This search asks at which share of Ge replaced by Si LaNi2Ge2 (Fmmm) reaches a lattice parameter b of 5.801 Å, within 0.007 Å. VASP with PBEsol supplies the values. Only the settings 0, 25, 50, 75 and 100 % are available for a run, and the search stays within them.

The search begins at 75 %, which gives 5.819 Å. The value is too high, but one run cannot tell us the direction. So we try 50 % and obtain 5.835 Å. The direction is wrong, so we switch sides and calculate at 100 %. The result is 5.786 Å. Neither 75 % nor 100 % reaches the target within the tolerance, although their results lie on either side of 5.801 Å, and no setting exists between them. The search therefore reports 100 %, the closer of the two, with 5.786 Å. Connecting the two results by a straight line gives about 89 % for the target.